### Target bulk modulus among crystals of space group I4mm that contain germanium

The question is which of 15 crystals of space group I4mm that contain germanium reaches a bulk modulus of 177.6 GPa, within 4.0 GPa. I compute the candidates one by one with MACE-MPA-0 in MACE. I list below the formation energy of each candidate, as known from earlier calculations.

| candidate | formation energy (eV/atom) |
|---|---|
| HfGeN2O | -1.236 |
| NiMoGe | -0.010 |
| Ta2VWSi6Ge2 | -0.315 |
| Pt4SiGe3 | -0.424 |
| Pd4SiGe3 | -0.403 |
| GdCo2SiGe | -0.707 |
| TaMo3Si4Ge4 | -0.297 |
| CeCo2SiGe | -0.669 |
| Ta3MoSi4Ge4 | -0.274 |
| LuCo2SiGe | -0.694 |
| WSiGe | -0.134 |
| BaPdSiGe2 | -0.526 |
| Ni4SiGe3 | -0.237 |
| CoPdPt2Si2Ge2 | -0.360 |
| NbW4Si9Ge | -0.337 |

I chose candidates with this in mind: among crystals of space group I4mm that contain germanium, earlier results show that the bulk modulus is mostly higher where the formation energy is higher.

1. My first calculation is for TaMo3Si4Ge4 and gives 184.8 GPa.
2. The result is too high. I move to a lower formation energy and try CoPdPt2Si2Ge2 (-0.360 eV/atom), which gives 164.3 GPa.
3. The result is too low. I move to a higher formation energy and try Ta2VWSi6Ge2 (-0.315 eV/atom), which gives 176.9 GPa.

This is the crystal I was looking for.